Tuning the mean nearest-neighbour distance of K2TaNbO6 (P4/mmm) by shear strain between [001] and [100]

The task is to find the shear strain between [001] and [100] at which K2TaNbO6 (P4/mmm) has a mean nearest-neighbour distance of 2.1472 Å, to within 0.0007 Å. The calculations use PET-OMAD-S in UPET. The calculations can be set up for the following settings and no others: 0, +1.8, +3.6 and +5.4 %.

We start at 0 % and obtain 2.1567 Å. The first result, taken at an end of the range, was too high. This leaves only one direction open. Running with +1.8 % gives 2.1518 Å. From the last two runs, a linear estimate gives roughly +3.5 %. The nearest setting is +3.6 %, with a result of 2.1469 Å. The value is close enough to the target, so the search ends after three runs.